## In-plane stress of MgZnAl4O8 (Cm) as a function of biaxial strain in the (001) plane

We determine, with r2SCAN in VASP, the biaxial strain in the (001) plane at which MgZnAl4O8 (Cm) attains an in-plane stress of -3.14 GPa to within 0.50 GPa. The accessible settings are restricted to -1.5, -0.75, +0.75 and +1.5 %.

The run at +0.75 % returns 2.20 GPa. With the value too high, the next step follows from physics: more stretching needs more tensile stress. Hence -1.5 %, giving -4.53 GPa. A linear estimate from the last two runs points to about -1.04 %. We run the nearest setting, -0.75 %, and obtain -2.22 GPa. No available setting reaches the target of -3.14 GPa within tolerance. The results for the neighbours -1.5 % and -0.75 % lie on either side, with -0.75 % closest at -2.22 GPa. A straight line between them meets the target at about -1.05 %.